Screening of crystals that contain molybdenum for a given formation energy

Which of 15 crystals that contain molybdenum has a formation energy of -0.310 eV/atom, within 0.060 eV/atom? Candidates are run in turn with PBEsol in VASP. Starting point: mean nearest-neighbour distance per candidate, from earlier calculations.

| candidate | structure | mean nearest-neighbour distance (Å) |
|---|---|---|
| IrWMoO9 | P4mm | 1.89 |
| RuMoGe2 | P2_1 | 2.47 |
| ReWMoO9 | P3m1 | 1.88 |
| NdMo6Te8 | R-3 | 2.72 |
| Re2MoSeO12 | P4mm | 1.79 |
| CoNiMoSi6 | Imm2 | 2.33 |
| TaWMoP3 | Cm | 2.45 |
| MgMoN2 | P-6m2 | 2.10 |
| TiMo3N4 | R-3m | 2.12 |
| Co3Mo3SiGe2 | P-6 | 2.38 |
| VMo | CsCl type | 2.63 |
| MoS2O9 | P-3m1 | 1.65 |
| NbMo5N6 | C2/m | 2.15 |
| Nb2MoSi5Ge | Cm | 2.64 |
| NiMo | P4/mmm | 2.61 |

Guiding rule, from earlier results for crystals that contain molybdenum: the mean nearest-neighbour distance and the formation energy mostly rise together, so a larger mean nearest-neighbour distance points to a higher formation energy.

1. The search begins with VMo, for which the result is -0.130 eV/atom.
2. Too high. Moving to a smaller mean nearest-neighbour distance, RuMoGe2 (2.47 Å) is calculated and yields -0.226 eV/atom.
3. Fitting a straight line to the last two results gives a mean nearest-neighbour distance near 2.33 Å. CoNiMoSi6, with 2.33 Å, is closest among those left and returns -0.332 eV/atom.

The search ends here with this crystal. Total: three runs.